The question was which of 12 crystals of space group P3m1 had a Fermi velocity of 3.3 ×10⁵ m/s, within 0.3 ×10⁵ m/s. We calculated the Fermi velocity one candidate at a time, with r2SCAN+rVV10 in VASP. All the crystal structures had been relaxed beforehand with PBE, and those were the structures the calculations used. The table below gave the mean atomic mass of each candidate, known before the search started.

```
candidate  mean atomic mass (u)
InCuAg                       95
AlCoPt                       94
TaNbN2                       75
EuSiN2                       52
EuGeN2                       63
CuAgSnBi                    125
TaMoCN                       76
EuSnN2                       75
CdAg2Sn                     112
CoCuSnBi                    113
CuAuSnBi                    147
TaNbCN                       75
```

Among crystals of space group P3m1, earlier results showed a higher mean atomic mass mostly going with a higher Fermi velocity, and that guided which candidate we picked. Our first calculation was for CoCuSnBi and gave a Fermi velocity of 4.9 ×10⁵ m/s. To bring the value down, the next pick had a lower mean atomic mass. It was AlCoPt, whose mean atomic mass was 94 u, and the result was 3.2 ×10⁵ m/s. That matched 3.3 ×10⁵ m/s, which made this the crystal we had been after.